We searched for the strain along [001] under uniaxial stress that brought the band gap of HfPtS4 (P2/m) to 0.68 eV, within 0.01 eV, using revTPSS calculations performed with VASP 6.6.1. Before the properties were calculated, each structure had been relaxed at the PBE+D3(BJ) level. The grid of settings comprised -4.5, -3, -1.5 and 0 % only.

A first calculation was made at −4.5 % and gave 0.51 eV. The starting run was made at the end of the available range, and its value was too low. Only settings on one side were left, and −1.5 % was tried next. It gave 0.65 eV. The last step had moved in the right direction but not far enough, so the next run was made further on, at 0 %. It gave 0.70 eV. No setting met the tolerance. The target of 0.68 eV lay between the results for −1.5 % and 0 %, which are neighbouring settings, but neither result was close enough. The closer one was 0 %, with 0.70 eV. Linear interpolation between the two results placed the target at about −0.6 %.